Finding the biaxial strain in the (001) plane that gives CaPd2P2 (I4/mmm) the wanted maximum zone-centre phonon frequency without LO shift

At which biaxial strain in the (001) plane does the maximum zone-centre phonon frequency without LO shift of CaPd2P2 (I4/mmm) come to 460.37 cm⁻¹, within 0.60 cm⁻¹? Calculations with PBEsol in SIESTA 5.4.2 answer this. The available settings are limited to 0, +1, +2 and +3 %, and no runs are possible between or beyond them.

Starting at +2 %, the calculation gives 452.44 cm⁻¹.
The value is too low, and a single run does not indicate the direction. A second run at +3 % therefore follows, and it gives 448.52 cm⁻¹.
Drawing a straight line through the last two results gives about 0.0 % for the target. The closest setting that can be run is 0 %. It gives 460.21 cm⁻¹.
This is within the tolerance, so the search ends here after three runs.